### Screening crystals that contain silicon for a target longitudinal speed of sound

Target: a longitudinal speed of sound of 8.06 km/s, within 0.20 km/s. Candidates: 12 crystals that contain silicon. Method: PET-MAD-S 1.6+D3(BJ) in UPET 0.3.1, one candidate at a time. The table lists the mean atomic mass of each candidate. These values are already known.

| candidate | structure | mean atomic mass (u) |
|---|---|---|
| Si4GePbN8 | F-43m | 36 |
| CaCu2SiSeS3 | Cm | 46 |
| ZrTiPt2Si2 | Pmn2_1 | 98 |
| SiGe5N8 | F-43m | 36 |
| Ru2SiGe | P2_1 | 76 |
| Hf3Si3N8 | R3 | 52 |
| Zn3Si2GeN6 | P31m | 34 |
| Si3Ge3N8 | R-3m | 30 |
| SiGeSn2O8 | Cmmm | 39 |
| HfSi2Ge3N8 | C2 | 40 |
| Hf3SiGe2N8 | Pm | 59 |
| Zr3Si3N8 | R-3m | 34 |

For crystals that contain silicon, earlier results link the two properties. Those with a higher mean atomic mass mostly have a lower longitudinal speed of sound. The next candidate is chosen on this basis. The search begins with Ru2SiGe, which gives 5.22 km/s. This is too low. So a crystal with a lower mean atomic mass is next: HfSi2Ge3N8, with 40 u. It gives 7.07 km/s. Too low. We pick a candidate with a lower mean atomic mass, Si3Ge3N8 (30 u). The result is 10.06 km/s. Above the target, so we move to a higher mean atomic mass. SiGeSn2O8 has 39 u and gives 8.09 km/s. The search is complete. This is the crystal it was looking for.